The search covers 9 crystals that contain phosphorus. Target: a band gap of 1.3 eV, within 0.1 eV. Each candidate is calculated in turn, with SCAN in GPAW. Structure relaxation used a different method: PBEsol. Below, each candidate appears with its known mean atomic mass.

```
candidate	structure	mean atomic mass (u)
Ga3In3As4P2	Cm	76.27
Ga2PN	R3m	46.11
Al2AsP	Pmn2_1	39.96
GaPO4	I-4	27.45
GaIn3P4	P-4m2	67.26
GaInP2	P-4m2	61.62
Cu3SbP	Pmm2	68.67
GaIn2P3	I-4m2	65.38
Ga4SbP3	P-43m	61.70
```

Earlier results for crystals that contain phosphorus show a trend. Those with a higher mean atomic mass mostly have a smaller band gap. This guides the choice.

The opening candidate, Ga3In3As4P2, yields 0.3 eV.

The value lies below the target. A candidate with a lower mean atomic mass is needed. GaIn3P4, at 67.26 u, gives 1.1 eV.

A straight line through the last two results points to a mean atomic mass of roughly 65.01 u. Among those left, GaIn2P3 is nearest with 65.38 u. Its result is 1.2 eV.

This crystal fits the requirement. No further candidates are needed.